This search looks for the strain along [100] under uniaxial stress that brings the maximum zone-centre vibration frequency of Mg2NiO3 (Immm) to 707 cm⁻¹. A deviation of up to 1 cm⁻¹ is accepted. All runs use rigid-ion Morse in LAMMPS. Runs were possible only at the settings -1.5, -1, -0.5 and 0 %.

The starting point is 0 %. It gives 700 cm⁻¹. Since the first setting lies at one end of the range, a result that is too low leaves only one side open. The search moves to -0.5 %. This run gives 703 cm⁻¹. Fitting a straight line to the last two runs points to about -1.17 %. We take -1 % as the nearest option. The result is 707 cm⁻¹. This is close enough to the target value of 707 cm⁻¹. The search therefore ends.

The table below lists all runs described above, in the order in which they were made.

```
strain (%)  max. vibration at Γ (cm⁻¹)
0                                  700
-0.5                               703
-1                                 707
```